The question here is at which biaxial strain in the (010) plane the density of KLaPdO3 (C2/m) reaches 5.60 g/cm³, within 0.01 g/cm³. Calculations with SevenNet-l3i5 in SevenNet 0.13.0 answer it. Keep in mind that we can only run the calculations at -1.6, -0.8, 0, +0.8 and +1.6 %, so the answer has to be one of those settings.

The first run, at +1.6 %, gives 5.39 g/cm³. The current result is too low, and stretching a crystal usually lowers its density. Putting those two together, the next setting to try was +0.8 %. It gave 5.46 g/cm³. Drawing a straight line through the last two results puts the target at roughly -0.80 %. The closest setting I could use is -0.8 %, and it gives 5.60 g/cm³. That is close enough to 5.60 g/cm³, so no further runs were needed.